### In-plane stress of Hf4Al6AgAu (C2/m) as a function of biaxial strain in the (001) plane

Calculations with PBEsol in VASP are used to determine the biaxial strain in the (001) plane at which Hf4Al6AgAu (C2/m) has an in-plane stress of -6.021 GPa, within 0.600 GPa. Because the runs were restricted to -2, -1, +1 and +2 %, intermediate settings are not considered here.

Starting at +1 %, the calculation returns 2.745 GPa.

It is known that more stretching needs more tensile stress. With the current value too high, the search therefore continues at -2 %, where the result is -6.263 GPa.

This lies within the tolerance, and the search ends.